**Progress on finding a wanted density of states near the Fermi level among films that contain tungsten**

This report follows a search among 15 films that contain tungsten. The target is a density of states near the Fermi level of 0.33 states/eV per atom within 0.02 states/eV per atom, and we calculate each candidate with PBE in GPAW.

Earlier calculations give the mean nearest-neighbour distance for each candidate, as the table lists.

```
candidate      crystal structure                     film  mean nearest-neighbour distance (Å)
Ta3Nb2W5(010)                  –  12 Å, Nb at the surface                               2.7578
WMo3Si8(010)                Immm                   11.8 Å                               2.5627
HfWMoSi6(001)                  –  10 Å, Hf at the surface                               2.5650
NbW(001)                  P2_1/m                   21.2 Å                               2.7347
W5Mo2(001)                  C2/m                   15.8 Å                               2.6728
WMoN2(110)                  I4mm                    6.0 Å                               2.0147
W3Si4Ge2(010)               C2/m                    9.2 Å                               2.5534
VWO4(010)                   Cmmm                    6.9 Å                               1.9404
TaWMo2(110)              Heusler                    9.1 Å                               2.6913
TiWN2(10-10)               P-3m1                    9.9 Å                               2.0558
WMo3(110)                   Cmme                    7.8 Å                               2.5827
WP2(010)                  Cmc2_1                   16.8 Å                               2.2897
HfWTe8(110)                 P422                    9.3 Å                               2.8168
W2B(101)                  I4/mcm                    7.3 Å                               2.2923
VWSi4(100)                  C2/m                   11.8 Å                               2.5370
```

Among films that contain tungsten, a larger mean nearest-neighbour distance mostly goes with a higher density of states near the Fermi level, according to earlier results. The search uses this to pick candidates. The first candidate is W3Si4Ge2(010), and its density of states near the Fermi level comes out at 0.58 states/eV per atom. We are above the target and move to a smaller mean nearest-neighbour distance: WP2(010), at 2.2897 Å, yields 0.32 states/eV per atom. This crystal meets the criterion, and the search closes.